### Density of ZnHgTeSe (Pmm2) as a function of biaxial strain in the (001) plane

We determine, with PBE calculations in VASP, the biaxial strain in the (001) plane that brings the density of ZnHgTeSe (Pmm2) to 6.51 g/cm³ within 0.01 g/cm³. Calculations are available only at 0, +1.5, +3 and +4.5 %.

At +1.5 %, the first run yields 6.48 g/cm³.

It is known that stretching a crystal usually lowers its density. With the value so far too low, the search moves to 0 %, which yields 6.55 g/cm³.

Since 6.51 g/cm³ falls between the results for the neighbouring settings 0 % and +1.5 %, and neither result is within the tolerance, no setting is accepted. The closest is +1.5 %, with 6.48 g/cm³. A straight line through both results meets the target at about +0.9 %.